## Setting the density of NbGe2 (P6_222) by adjusting the share of Nb replaced by Ta

Question: for which share of Nb replaced by Ta is the density of NbGe2 (P6_222) equal to 7.933 g/cm³, within 0.100 g/cm³? I settle it with calculations at the PET-OMat-S level in UPET. The settings available to me are 0, 33.3, 66.7 and 100 %, and nothing in between.

At 66.7 % I obtain 9.981 g/cm³. The value is above the target. To learn which direction lowers it, I run a second point at 100 % and get 10.968 g/cm³.

The last step went the wrong way, so I try 0 % on the other side. It gives 7.979 g/cm³. I am now within the tolerance of the target and stop after three runs.